A target density among crystals of space group Cm that contain sulfur

The target is a density of 5.8 g/cm³, within 0.2 g/cm³, and the candidates are 12 crystals of space group Cm that contain sulfur. Calculations with r2SCAN+D3(BJ) in VASP 6.6.1 are run for one of them at a time.

The mean atomic mass is already known for each candidate, as listed below.

| candidate | mean atomic mass (u) |
|---|---|
| Nb2PdSe3S3 | 69 |
| ZrHf2Se5S | 97 |
| TaNbW2S8 | 75 |
| Re2Mo2Se7S | 96 |
| W3TeSe2S3 | 104 |
| Bi4TeSe3S2 | 126 |
| WMo3SeS7 | 65 |
| MoSnS4 | 57 |
| ZrHf2Se4S2 | 92 |
| Al8Te2Se3S3 | 50 |
| HfSn2Se5S | 94 |
| WSeS | 98 |

Earlier results for crystals of space group Cm that contain sulfur show that those with a higher mean atomic mass mostly have a higher density, and this guides the choice.

First we calculate TaNbW2S8 and obtain 6.7 g/cm³. Too high. The next candidate, WMo3SeS7, has a lower mean atomic mass of 65 u and gives 5.9 g/cm³. That matches the target of 5.8 g/cm³, so this crystal is the one sought.